### Finding the biaxial strain in the (100) plane that gives SiO2 (C222_1) the band gap we want

The question here is simple: which biaxial strain in the (100) plane gives SiO2 (C222_1) a band gap of 5.667 eV, to within 0.002 eV? We answer it step by step with PBEsol calculations in VASP. Runs are possible at -4.5, -3, -1.5 and 0 %, and at no other settings in between or beyond these.

The first run, at 0 %, gives 5.590 eV. As the first run was made at an end of the range and fell short, there is just one direction left to explore. Trying −3 % gives 5.666 eV. That falls within the tolerance, and the search is complete.